The question addressed here is what pressure gives InP (zinc blende) a minimum direct gap of 0.86 eV, to within 0.05 eV. Each step is a calculation with PBE, carried out in VASP. The available settings are limited to 0, 2, 4 and 8 GPa.

A first calculation at 0 GPa returns 0.44 eV.

An undershoot at the very first run, which used the outermost setting, leaves a single direction open. Moving one step in that direction, to 4 GPa, gives 0.76 eV.

That moved towards the target without reaching it. Going further, to 8 GPa, yields 1.02 eV.

Neither 4 GPa nor 8 GPa gives a result within the tolerance, although 0.86 eV lies between them. Of the two, 4 GPa is nearer, with 0.76 eV. A linear estimate between the two results puts the target at about 5.5 GPa.